Searching crystals that contain strontium for a target volume per atom

Which of 13 crystals that contain strontium has a volume per atom of 41.90 Å³, within 1.00 Å³? We calculate the volume per atom for one candidate at a time, with PBEsol in the unnamed code. The table gives the known mean atomic mass of each candidate.

| candidate | mean atomic mass (u) |
|---|---|
| Sr5Mo5Si6 (Cm) | 67.9 |
| SrCuPbO3 (C2/c) | 67.7 |
| Sr2TaGaO6 (I4/m) | 52.2 |
| SrPd4O8 (R-3m) | 49.3 |
| SrZnRuO4 (I4mm) | 45.4 |
| SrNiAgAs2 (I-4m2) | 80.8 |
| SrCu2Sb2 (P-3m1) | 91.6 |
| SrAu2O4 (I4_1/a) | 77.9 |
| SrLa (WC type) | 113.3 |
| SrNiTeO (Cmcm) | 72.5 |
| Sr2ZnPt (R3m) | 108.9 |
| SrRuO3 (Imma) | 47.3 |
| SrLa (Cmmm) | 113.3 |

Among crystals that contain strontium, a higher mean atomic mass mostly goes with a larger volume per atom, as earlier results show. This guides our next pick.

First we calculate SrCuPbO3. We get 14.48 Å³. This is too low. So we pick a crystal with a higher mean atomic mass: SrLa (WC type), with 113.3 u. It gives 41.35 Å³. This is within the tolerance of the target, and the search stops after two runs.